Which of 11 crystals that contain zinc had a formation energy of −1.75 eV/atom, to within 0.08 eV/atom, was determined by calculating one candidate at a time with PBE in VASP. Earlier calculations had already given the mean nearest-neighbour distance of every candidate. These values were as follows.

| candidate | structure | mean nearest-neighbour distance (Å) |
|---|---|---|
| Zn2Al2GaInO8 | C2/m | 1.97 |
| MgZnSn2O6 | R3 | 2.06 |
| TaZnO3 | cubic perovskite | 2.16 |
| ZnCuS4 | P2_1/c | 2.20 |
| ZnSnO2 | P4/mmm | 2.36 |
| ZnCdO2 | P6_3mc | 2.05 |
| ZnCdFeNi | Pmm2 | 2.63 |
| Zn2CuO3 | P3m1 | 1.98 |
| MgZn3O4 | Amm2 | 1.97 |
| TiZnSb2 | R3m | 2.67 |
| ZnSiAs2 | R3m | 2.39 |

For crystals that contain zinc, earlier results showed that the formation energy was mostly higher where the mean nearest-neighbour distance was larger. The search made use of this.

1. The first candidate, TiZnSb2, gave a formation energy of 0.11 eV/atom.
2. The value lay above the target. MgZnSn2O6, with a smaller mean nearest-neighbour distance of 2.06 Å, was calculated next and gave −1.80 eV/atom.

This crystal was the one sought, and no further candidates were examined.